## Screening crystals of space group R-3m by c-axis lattice thermal conductivity at 300 K

Out of 13 crystals of space group R-3m, we want one whose c-axis lattice thermal conductivity at 300 K comes to 191.70 W/(m K), with a tolerance of 7.00 W/(m K). The c-axis lattice thermal conductivity at 300 K is computed with PET-OMat-S+D3(BJ) in UPET, one candidate after another.

Before starting, here is the mean atomic mass of every candidate, taken as known.

```
candidate  mean atomic mass (u)
GaCuO2                     41.3
ZnSiN2                     30.4
B6O                        11.6
CdBr2                      90.7
Sr2PI                      83.3
B6As                       20.0
AlCuO2                     30.6
InAlN2                     42.5
CdCl2                      61.1
Sr2IN                      79.0
Mg2PI                      51.6
B6P                        13.7
Sr2AsI                     94.3
```

Among crystals of space group R-3m, a higher mean atomic mass mostly goes with a lower c-axis lattice thermal conductivity at 300 K, according to earlier results. That helps us decide which candidate to try.

For Sr2PI, the first crystal we try, the result is 1.81 W/(m K). To bring the result up, we choose B6O, whose mean atomic mass of 11.6 u is lower. Its result is 207.21 W/(m K). From a straight line through the last two results, the target should sit at a mean atomic mass of about 17.0 u. B6As, with 20.0 u, is the nearest remaining candidate and gives 103.77 W/(m K). The last two results give a linear estimate of about 12.9 u for the mean atomic mass. Of the crystals still left, B6P is closest at 13.7 u. Its result is 188.11 W/(m K). With this result, the crystal we were after has been found.